For ScGeBiTe4 (single layer), we look for the biaxial strain in its plane that gives a mean nearest-neighbour distance of 2.9707 Å within 0.0008 Å. The mean nearest-neighbour distance is calculated with PET-MAD-S 1.6, using UPET. The available settings are 0, +0.5, +1 and +1.5 %. Values between them cannot be run.

We start at 0 %. The result is 2.9653 Å. The next run uses +1 % and gives 2.9754 Å. This choice follows from two facts: the value so far is too low, and stretching a crystal usually moves its atoms apart.

A straight line through the last two runs reaches the target at about +0.53 %. The nearest available setting is +0.5 %, and it gives 2.9703 Å. This result is within the tolerance, and the search ends after three runs.